Here we search 11 crystals of space group P4mm that contain molybdenum for a density of 9.740 g/cm³, allowing 0.300 g/cm³ either way. Every calculation is a PBEsol run in VASP, made for one candidate before moving on. Each candidate's mean atomic mass is available in advance, and the values are set out below.

| candidate | mean atomic mass (u) |
|---|---|
| Ti2Mo2SiGe | 64.72 |
| Cr3MoO12 | 27.75 |
| WMoSi2Ge2 | 80.20 |
| NbCo2Mo | 76.68 |
| TaMo2SbN2 | 87.10 |
| Ti5Al10Mo | 37.82 |
| MoSe3O12 | 32.80 |
| CuRuMo2 | 89.13 |
| TaCo3Ru3Mo | 94.61 |
| WMoP2O10 | 35.84 |
| CuPtRuMo9 | 101.94 |

In earlier results for crystals of space group P4mm that contain molybdenum, those with a higher mean atomic mass have mostly had a higher density, so we choose candidates with this in mind. The search opens with Ti5Al10Mo, which gives 4.061 g/cm³. Since the value is too low, we choose TaMo2SbN2, with a higher mean atomic mass of 87.10 u, and obtain 10.907 g/cm³. A straight line through the last two results puts the target at a mean atomic mass of about 78.70 u. Of the candidates left, WMoSi2Ge2 (80.20 u) comes nearest, and it gives 9.445 g/cm³. That matches the target of 9.740 g/cm³, so this crystal is the one sought.